Matching a target maximum zone-centre phonon frequency without LO shift within crystals of three elements

The task is to find, among 10 crystals of three elements, one with a maximum zone-centre phonon frequency without LO shift of 578 cm⁻¹ ± 10 cm⁻¹. The candidates are calculated one after another with PET-OMAD-S in UPET 0.3.1.

Known mean atomic masses of the candidates:

| candidate | structure | mean atomic mass (u) |
|---|---|---|
| VWN | P4/nmm | 82.9 |
| TaVSi | P4/nmm | 86.7 |
| W3MoN4 | P-6m2 | 87.9 |
| Ta3WN4 | P-3m1 | 97.8 |
| LiCu2Ge | Heusler | 51.7 |
| W3MoO12 | P4 | 52.5 |
| Ta3Nb4N7 | C2/m | 72.3 |
| Sr2HN | R-3m | 47.6 |
| InCuAg2 | Pmn2_1 | 98.5 |
| GaB2Sb3 | P3m1 | 76.1 |

For crystals of three elements, earlier results suggest that a higher mean atomic mass usually comes with a lower maximum zone-centre phonon frequency without LO shift, so the choice follows that trend. The calculation for W3MoO12, the first candidate, gives a maximum zone-centre phonon frequency without LO shift of 1039 cm⁻¹. A candidate with a higher mean atomic mass should bring the value down. The next one is W3MoN4, whose mean atomic mass is 87.9 u, and it gives 538 cm⁻¹. A linear estimate places the target near a mean atomic mass of 85.1 u. The next candidate is TaVSi (86.7 u), the closest of those remaining, with a result of 410 cm⁻¹. The result for TaVSi departs from the expected trend and takes the value away from the target, so the mean atomic mass cannot be all that matters. The search continues. Since the value falls short of the target, we turn to a crystal with a lower mean atomic mass, Ta3Nb4N7 (72.3 u). Its result is 623 cm⁻¹. From a linear estimate, the target corresponds to a mean atomic mass of roughly 75.3 u. We therefore calculate GaB2Sb3, whose mean atomic mass of 76.1 u is nearest to this, and obtain 577 cm⁻¹. Since this value is within the tolerance of the target, the crystal is the one sought, found after five runs.